## Which of the crystals of space group C2/m that contain oxygen has the wanted maximum instantaneous d-shell moment

Which of 9 crystals of space group C2/m that contain oxygen gives a maximum instantaneous d-shell moment of 1.89 μB? We accept results within 0.10 μB. Calculations use PBEsol+DMFT in w2dynamics, one candidate at a time. All calculations start from structures relaxed with r2SCAN. The DMFT results are for the paramagnetic state at 600 K.

The table below shows the maximum lasting d-shell moment for each candidate. These values come from earlier calculations.

| candidate | max. lasting moment of a d shell (μB) |
|---|---|
| CaFeBrO2 | 4.7 |
| Ga3WMo2O12 | 0.3 |
| AlNi2Cu3O6 | 1.7 |
| CaFeClO2 | 4.7 |
| ZrHf2TiO2 | 0.1 |
| Al3W2MoO12 | 0.7 |
| Mg4NiO5 | 1.9 |
| Al3WMo2O12 | 0.3 |
| Y5Mo2O12 | 0.3 |

For crystals of space group C2/m that contain oxygen, earlier results link maximum lasting d-shell moment and maximum instantaneous d-shell moment. A larger maximum lasting d-shell moment usually means a larger maximum instantaneous d-shell moment. The choice follows that link.

The first candidate is CaFeBrO2. Its maximum instantaneous d-shell moment comes out as 4.74 μB.

This is too high. So we pick a crystal with a smaller maximum lasting d-shell moment: Al3W2MoO12, at 0.7 μB. It gives 1.61 μB.

The value falls short. AlNi2Cu3O6 has a larger maximum lasting d-shell moment, namely 1.7 μB. We calculate it and get 1.78 μB.

A straight line through the last two results puts the target at a maximum lasting d-shell moment of about 2.3 μB. Of the remaining candidates, Mg4NiO5 comes nearest (1.9 μB). It gives 1.91 μB.

This crystal meets the target of 1.89 μB within the tolerance. We stop here, after four runs.